At what pressure does YB2 (P6/mmm) get a basal-plane Drude plasma energy of 5.52 eV, within 0.01 eV? Calculations with r2SCAN in the unnamed plane-wave code answer that. Keep in mind that calculations could only be done for 0, 3, 6 and 12 GPa.

Starting at 0 GPa, the result is 5.40 eV.

With the first run at the end of the range already too low, the search could only move one way. Running 3 GPa gave 5.46 eV.

The last two results, joined by a straight line, hit the target at roughly 6.0 GPa. So next is 6 GPa, giving 5.52 eV.

With that, the target is met within tolerance and no further runs are needed.

The full list of runs, kept in the order they were carried out, is below.

| pressure (GPa) | basal-plane Drude plasma energy (eV) |
|---|---|
| 0 | 5.40 |
| 3 | 5.46 |
| 6 | 5.52 |